The goal here is to find the pressure at which HfNbNi2 (P4/mmm) has a mean nearest-neighbour distance of 2.6358 Å, within 0.0020 Å. We answer this with PBEsol, using VASP. The set of allowed settings is limited to 0, 3, 6 and 9 GPa.

The first run, at 0 GPa, gives 2.6616 Å. At this point the value is too high. It is known that pressure usually brings the atoms closer together, so the search moves to 6 GPa. The result there is 2.6356 Å. That is close enough to 2.6358 Å, and no further runs are needed. An interpolation between the runs places the exact value of 2.6358 Å near 5.95 GPa.